Which of 12 crystals of three elements has an effective hole mass of 1.302 mₑ, within 0.070 mₑ? I calculate the effective hole mass candidate by candidate with rSCAN in VASP. For the structures, I used those obtained earlier by relaxation with r2SCAN. For each candidate the minimum direct gap is available from earlier calculations and is listed here.

```
candidate	minimum direct gap (eV)
Al3Ga2Sb5 (Imm2)	1.190
Zn5HgTe6 (Pm)	1.165
Sc3In2N5 (Immm)	1.473
TaNbS5 (Pmm2)	1.159
TlCu7O4 (C2/m)	0.820
Al4SbAs3 (Amm2)	1.139
MgSc2O4 (I4/mmm)	3.479
KNaBr2 (P-3m1)	4.822
Na2TaO3 (C2/m)	1.202
MgTiO3 (C2/m)	3.196
GaIn5N6 (R3)	0.302
CdPbSe2 (P6_3mc)	1.605
```

For crystals of three elements, earlier results show the minimum direct gap and the effective hole mass mostly rising together: a larger minimum direct gap, a larger effective hole mass. I choose the candidates with this in mind. For the first candidate, GaIn5N6, the result is 0.140 mₑ. With the result below the target, I go to a larger minimum direct gap and calculate MgTiO3 (3.196 eV). It gives 2.280 mₑ. From a straight line through the previous two points, I expect the target at a minimum direct gap of roughly 1.873 eV. I calculate CdPbSe2 (1.605 eV), the nearest one left, and obtain 1.263 mₑ. That matches the target of 1.302 mₑ within the tolerance, and I stop after three runs.